Matching a chosen density among crystals of space group I-42m: a worked exercise

The task is to find, among 11 crystals of space group I-42m, a crystal with a density of 4.791 g/cm³, within 0.060 g/cm³. The density is computed for one candidate after another, using AM05 in SIESTA. Each candidate's mean atomic mass is given below. These values are known before the search begins.

```
candidate,mean atomic mass (u)
AlCd2CuTe4,103.22
Al3GaTe4,82.63
AlCd2AuTe4,119.90
Cu2HgPbTe4,130.66
Cu3SbSe4,78.54
Rb2ScInSe4,80.82
CdCu2SnTe4,108.58
TiCdCu2Te4,99.72
Mg2GaAgTe4,92.08
GeNi2O4,36.29
Cu2HgGeS4,66.07
```

We can use a trend found in earlier results for crystals of space group I-42m. In these crystals, the density is mostly higher where the mean atomic mass is higher. That guides our choice. A first calculation for Cu2HgPbTe4 yields a density of 6.923 g/cm³. The last result lies above the target. We pick GeNi2O4, since its mean atomic mass of 36.29 u is lower. Its result is 4.778 g/cm³. This lies within the tolerance. The search therefore stops at this crystal.